We search 13 crystals that contain nitrogen for one with an effective electron mass of 0.409 mₑ, within 0.020 mₑ, and calculate each candidate in turn with PBEsol in Quantum ESPRESSO 7.5.

The following table gives the band gap of the candidates, taken from earlier calculations.

```
candidate      structure  band gap (eV)
YAl2InN4          P4/mmm           0.92
Li4SiPCN3           Amm2           1.41
YSc2InN4            Pmm2           0.68
Si3Ge3N8              Pm           3.28
Si3N4               P31c           4.54
AlB4N5               R3m           2.59
Sc3GaIn2N6          P2/m           1.32
Li6NCl3            P-3m1           2.07
NaN3                C2/m           3.91
MgAl2GeN4            I-4           2.98
Y2Sc2AlGaN6           C2           0.71
Sc6Al4GaInN12        P-1           1.07
YSc2Ga4InN8        I-4m2           1.46
```

Earlier results for crystals that contain nitrogen suggest a rule of thumb. If the band gap is larger, the effective electron mass is mostly larger as well, and this steers the search.

First comes Y2Sc2AlGaN6, with a result of 0.319 mₑ. Too low, so we pick Sc6Al4GaInN12, with a larger band gap of 1.07 eV, and get 0.422 mₑ. The search therefore ends with this crystal as the one we are looking for.